**Finding the share of B replaced by Ga that gives AlB3N4 (Amm2) the wanted lattice parameter b**

At which share of B replaced by Ga does the lattice parameter b of AlB3N4 (Amm2) reach 6.06 Å, within 0.05 Å? Calculations with PBE in GPAW 26.7.0 are used to find out. The accessible settings are limited to 0, 33.3, 66.7 and 100 %.

The first run, at 33.3 %, gives 5.67 Å. Since the value is too low and one run cannot indicate the direction, 100 % is tried next and gives 6.44 Å. A straight line through the last two runs reaches the target at about 67 %. The nearest available setting is 66.7 %, which gives 6.08 Å. With the target at 6.06 Å, the result falls within the tolerance. The search therefore stops.